In this example we want to find the biaxial strain in the (001) plane at which the minimum direct gap of CsRbICl (P4mm) comes to 6.26 eV, within 0.01 eV. We answer this with calculations using G0W0@LDA in ABINIT 10.8.3. For these calculations we started from crystal structures that had been relaxed with PBEsol. Only -3.6, -2.4, -1.2 and 0 % are available as settings for the runs, and any answer must be chosen from among them.

We begin with a first run at -2.4 %, which gives 6.32 eV. This is too high, but from a single run we cannot yet tell which way to go, so we make a second run at 0 %. It gives 6.36 eV.

That change moved the value away from the target. We therefore turn around and try -3.6 %, which gives 6.26 eV. This is close enough to 6.26 eV to count as a match, so no further runs are needed. In total we made three runs.